Finding the share of Ta replaced by Bi that gives Ta2O5 (Cmmm) a chosen gap between filled and empty levels

The gap between filled and empty levels of Ta2O5 (Cmmm) is to be brought to 1.602 eV, within 0.060 eV, by choosing the share of Ta replaced by Bi. r2SCAN calculations in the unnamed plane-wave code are used. The possible settings are 0, 8.33, 12.5 and 25 %. Values between them were not calculated.

At 25 %, the first result is 1.443 eV. A result that is too low at an extreme setting leaves settings on one side only. The search therefore continued with 12.5 %. This run gave 1.621 eV. This is within the tolerance, and the search ended.